The question is at which number of layers the minimum direct gap of Ga2TeSe (P6_3mc) reaches 1.039 eV, to within 0.050 eV. We answer it by calculation with r2SCAN+D3(BJ) in VASP 6.6.1. It is worth stating the constraint explicitly: the only settings available for runs are 1, 2, 3 and 4 layers.

The first calculation is done at 1 layer. It gives 1.726 eV. With the first run at one end of the range and its value too high, there is only one direction left to search. 2 layers comes next and yields 1.372 eV.

The step helped but fell short, so we push on to 3 layers, which yields 1.046 eV. With this the target of 1.039 eV is reached within the tolerance, and the search ends after three runs.